For La2Zr2O7 (Fd-3m), the share of La replaced by Y that gives a lattice parameter a of 10.535 Å within 0.020 Å is determined with PBE, using CP2K. Only the settings 0, 25, 50, 75 and 100 % are available for runs.

The first run, at 25 %, gives 10.795 Å. This is too high, and one run does not show which way to go, so a second run is made at 75 %. It gives 10.630 Å. As the last step fell short, the search continues in the same direction at 100 %, where 10.543 Å is found. This lies within the tolerance of the target, and the search is stopped here.